The aim is to find the biaxial strain in the (0001) plane that brings the mean nearest-neighbour distance of HgAs2O6 (P-31m) to 1.923 Å with a tolerance of 0.001 Å. Calculations are carried out at the PBEsol level in VASP 6.6.1. No settings other than 0, +0.75, +1.5 and +2.25 % were included in the calculations.

A first run is performed at +2.25 % and gives 1.930 Å. The present value is too high. Because stretching a crystal usually moves its atoms apart, the appropriate next setting is +1.5 %, and this yields 1.923 Å. Agreement with 1.923 Å is thus achieved within the tolerance, concluding the search after two runs.